For BiSb3Te2Se4 (single layer), the question is which share of Se replaced by S gives a band gap of 1.22 eV, within 0.01 eV. Calculations with HSEsol, run in VASP 6.6.1, are used to answer it. The crystal structures were relaxed beforehand with PBE, a different method from the one used for the values here. Calculations are available only at the following settings: 0, 25, 50, 75 and 100 %.

We begin at 50 %, where the calculation gives 1.33 eV. The value is above the target. One run alone does not show the direction, so we try 25 % next and obtain 1.22 eV. This meets the target within the tolerance, and the search stops after two runs.